**Finding the share of Na replaced by W at which Na (Pm-3n) reaches a target mean nearest-neighbour distance**

Calculations with PBE in VASP were used to determine the share of Na replaced by W at which Na (Pm-3n) attains a mean nearest-neighbour distance of 3.026 Å, within 0.040 Å. Within this study, runs can be made at 0, 12.5, 87.5 and 100 % and at no other setting.

The first run, at 100 %, gives 2.616 Å. 87.5 % was tried next, because the first run, made at the end of the range of settings, gave a value that was too low and left candidates on one side only. It gave 2.618 Å. The last step went in the right direction but not far enough, so we continued to 12.5 %, which gives 3.042 Å. The result agrees with the target of 3.026 Å within the tolerance, so the search stopped here.